Goal of this workflow: among 9 crystals that contain fluorine, find one whose transverse speed of sound is within 0.06 km/s of 2.61 km/s. The candidates are calculated one at a time in SevenNet 0.13.0 at the SevenNet-l3i5 level.

The following table gives the mean atomic mass of each candidate, known before the search starts.

```
candidate    structure  mean atomic mass (u)
Mg3ZnF8           Immm                  24.2
Sr2AsF          P4/mmm                  67.3
NbTeF2          P4/mmm                  64.6
Ge2OF5            C2/m                  32.0
MgZnF4         P-42_1m                  27.6
Ag8O3F           P-3m1                  77.5
BaPbF4            R-3m                  70.1
SrCaHf2O4F4         Pm                  52.1
ZnCd2F6          P-3m1                  44.9
```

The search draws on a trend seen in earlier results for crystals that contain fluorine: a higher mean atomic mass mostly comes with a lower transverse speed of sound.

To begin, we calculate Ag8O3F and obtain 1.77 km/s. The result is below the target. Next is ZnCd2F6, whose mean atomic mass is lower at 44.9 u, and it comes out at 1.81 km/s. Too low, so we pick a candidate with a lower mean atomic mass. Mg3ZnF8 has 24.2 u and gives 3.62 km/s. A straight line through the last two results puts the target at a mean atomic mass of about 35.8 u. Of the candidates left, Ge2OF5 comes nearest with 32.0 u, and it gives 2.65 km/s. That matches 2.61 km/s within the tolerance, so this crystal is the one, found after four runs.